Goal: find the biaxial strain in the (001) plane at which ZrSO (P2_13) has a minimum direct gap of 2.945 eV (±0.010 eV). All runs used PBEsol in GPAW. Runs are only available at 0, +0.75, +1.5 and +2.25 %.

Starting at 0 %: 3.024 eV. The value from the first run, at the edge of the available settings, is too high. That leaves one direction only, and +1.5 % gives 2.874 eV. A straight line through the last two runs reaches the target at about +0.79 %. The nearest available setting is +0.75 %, which gives 2.947 eV. That is close enough, so the search stops after three runs.

Every run above is in the table below, in the order it was made.

```
strain (%)  minimum direct gap (eV)
0                             3.024
1.5                           2.874
0.75                          2.947
```